Calculations with rigid-ion Morse in LAMMPS 22 Jul 2025 were run for Al2O3 (R3m) to find the biaxial strain in the (0001) plane giving a maximum zone-centre phonon frequency without LO shift of 877.80 cm⁻¹, within 0.80 cm⁻¹. Calculations were possible only at -0.75, 0, +0.75 and +1.5 %, so the search was restricted to these settings.

The search began with a run at 0 % and a result of 882.64 cm⁻¹.

Because the value was too high and one run could not tell the direction, the next run was placed at -0.75 %. It gave 887.79 cm⁻¹.

Drawing a straight line through the last two results gave about +0.70 % for the target. The run at +0.75 %, the nearest possible setting, gave 877.39 cm⁻¹.

The value fell within the tolerance around the target of 877.80 cm⁻¹, which ended the search.